For BiCl3 (ReO3 type), the biaxial strain in the (001) plane is varied until the calculated band gap equals 0.869 eV within 0.020 eV. All runs use LDA in FLEUR. Before these calculations, the structures had been relaxed with PBEsol. Calculations are available only at the settings -2, -1, 0, +1 and +2 %.

A first calculation at 0 % gives a value of 1.006 eV. The value is above the target, and one result alone does not indicate the direction to go. A second run at -1 % gives 0.876 eV. That result is within the tolerance, and the search is complete after two runs.